Finding the biaxial strain in its plane that sets the electron affinity of MoS2 (single layer)

We look for the biaxial strain in its plane that brings the electron affinity of MoS2 (single layer) to 4.15 eV. A deviation of 0.01 eV is allowed. The method is HSE06, in Quantum ESPRESSO 7.5. Relaxation of the structures was done earlier, with PBEsol. The available settings are 0, +0.5, +1 and +1.5 %, and no others.

We begin at 0 % and get 4.06 eV.

The first run sat at an end of the range. Its value was too low. So only the settings on one side are left. We try +1 % next and get 4.25 eV.

From the last two runs, a straight line puts the target at about +0.47 %. The nearest setting is +0.5 %. There we get 4.15 eV.

This is within the tolerance of the target value. We stop here after three runs.